The aim is to find the biaxial strain in the (110) plane at which InAgI2 (I4/mcm) has a band gap of 0.809 eV, to within 0.010 eV. The runs use PBEsol in GPAW. Structural relaxation was done beforehand, with r2SCAN. We can only run the calculations at -1, 0, +1 and +2 %.

First setting: 0 %. Result: 0.731 eV. Since the value is too low and one run cannot tell the direction, we also run at +1 %. The result is 0.805 eV. The value lies within the tolerance of the target, so no further runs are needed.